The biaxial strain in the (0001) plane required for a target band gap of Al2O3 (R-3c)

Which biaxial strain in the (0001) plane gives Al2O3 (R-3c) a band gap of 8.807 eV, within 0.040 eV? Runs with G0W0@PBE in VASP settle the question. Relaxation of the crystal structures was done first, with PBEsol. Calculations are available only at the following settings: -0.8, 0, +0.8 and +1.6 %.

The run at +0.8 % comes first and gives 8.498 eV. This is too low, and one run does not show which way to go. A second run at +1.6 % gives 8.211 eV.

By a linear estimate, the target lies at about −0.06 %. The next run uses the nearest available setting, 0 %, and gives 8.785 eV. The target of 8.807 eV is thus met within the tolerance, and the search stops here.